Finding the strain along [100] under uniaxial stress at which Si5GeN8 (Pm) reaches a given mean nearest-neighbour distance

At what strain along [100] under uniaxial stress does the mean nearest-neighbour distance of Si5GeN8 (Pm) reach 1.729 Å, within 0.001 Å? To be settled by PET-MAD-S 1.6 calculations in UPET. We are restricted to -3, -1.5, 0, +1.5 and +3 %. Any other setting cannot be run.

Starting at 0 % gives 1.737 Å. The result is too high, and stretching a crystal usually moves its atoms apart. Moved to −1.5 % accordingly, which gives 1.733 Å. A straight line through the last two runs reaches the target at about −3.0 %. Nearest available setting is −3 %, which gives 1.729 Å. Target reached: −3 % gives 1.729 Å. Search finished after three runs.